**Searching crystals that contain carbon for a wanted maximum zone-centre phonon frequency without LO shift**

Which of 13 crystals that contain carbon has a maximum zone-centre phonon frequency without LO shift of 1316 cm⁻¹, within 10 cm⁻¹? To find out, we calculate the maximum zone-centre phonon frequency without LO shift with MACE-MPA-0 in MACE, one candidate at a time. Earlier calculations already give the mean nearest-neighbour distance of each candidate, as listed in the following table.

<table>
<tr><th>candidate</th><th>structure</th><th>mean nearest-neighbour distance (Å)</th></tr>
<tr><td>Y2SeC</td><td>R-3m</td><td>2.65</td></tr>
<tr><td>Na6TeC</td><td>P-6m2</td><td>2.74</td></tr>
<tr><td>TaNbCN</td><td>Pmm2</td><td>2.25</td></tr>
<tr><td>NaTi2AsC</td><td>P4mm</td><td>2.28</td></tr>
<tr><td>Ti3NbCN3</td><td>Cm</td><td>2.11</td></tr>
<tr><td>Ta5CN4</td><td>R-3m</td><td>2.19</td></tr>
<tr><td>Cd2Co3Ni3C2</td><td>P4mm</td><td>2.07</td></tr>
<tr><td>Co6PtRuC2</td><td>P4/mmm</td><td>2.03</td></tr>
<tr><td>MnFeC2O6</td><td>R-3</td><td>1.48</td></tr>
<tr><td>TaNb7C8</td><td>Fmm2</td><td>2.28</td></tr>
<tr><td>Hf2Ti3NbC6</td><td>C2/m</td><td>2.22</td></tr>
<tr><td>ZrTa7C8</td><td>I4/mmm</td><td>2.23</td></tr>
<tr><td>TaNbC2</td><td>Pmm2</td><td>2.27</td></tr>
</table>

To choose among the candidates, we relied on a trend seen in earlier results for crystals that contain carbon: a larger mean nearest-neighbour distance mostly goes with a lower maximum zone-centre phonon frequency without LO shift.

The first candidate is Y2SeC, and its maximum zone-centre phonon frequency without LO shift comes out as 364 cm⁻¹.

Since we are below the target, we look for a smaller mean nearest-neighbour distance. For MnFeC2O6 it is 1.48 Å, and the result is 1314 cm⁻¹.

This crystal is therefore the one we set out to find, with 1316 cm⁻¹ as the target, and no further candidates needed checking.